Calculations with PET-MAD-S 1.6 in UPET are used to find the share of Al replaced by In at which the maximum zone-centre vibration frequency of Al6SbAs3P2 (Cm) comes to 394 cm⁻¹, allowing a deviation of 1 cm⁻¹. The available settings are restricted to 16.7, 66.7, 83.3 and 100 %, and no intermediate values can be computed.

The initial run is made at 66.7 %. It gives 396 cm⁻¹. The value exceeds the target. One run alone does not indicate the direction of change, so a further run follows at 83.3 %, giving 391 cm⁻¹. The search ends without a setting that satisfies the tolerance. The closest result, 396 cm⁻¹, belongs to 66.7 %. The target of 394 cm⁻¹ lies between the results for 66.7 % and 83.3 %, and a straight line between them meets it at about 73 %.